### Which of the crystals of space group P4mm has the wanted maximum zone-centre phonon frequency without LO shift

Which of 11 crystals of space group P4mm has a maximum zone-centre phonon frequency without LO shift of 244.4 cm⁻¹, within 10.0 cm⁻¹? We calculate the maximum zone-centre phonon frequency without LO shift for one candidate at a time with MACE-MPA-0 in MACE 0.3.16.

Previous calculations provide the mean nearest-neighbour distance of each candidate. The table lists them.

| candidate | mean nearest-neighbour distance (Å) |
|---|---|
| TiFeNiPt | 2.547 |
| ZrTi2TaN4 | 2.109 |
| AlCoCu2 | 2.462 |
| TiNbCo9W | 2.538 |
| Fe2Co2Au3Pt | 2.591 |
| Hf2Co3Pt3B2 | 2.181 |
| Ti3CoRuMo | 2.649 |
| Fe2Co3Pt3 | 2.559 |
| WMoSi2Ge2 | 2.618 |
| NiPd2PtSi4 | 2.421 |
| AlNiCuPt | 2.532 |

The search is guided by earlier results for crystals of space group P4mm: where the mean nearest-neighbour distance is larger, the maximum zone-centre phonon frequency without LO shift is mostly lower. For ZrTi2TaN4, the first candidate, the calculation gives 590.4 cm⁻¹. The result exceeds the target. We pick a crystal with a larger mean nearest-neighbour distance, AlNiCuPt at 2.532 Å, and obtain 253.0 cm⁻¹. This crystal is the one that was looked for, and the search ends.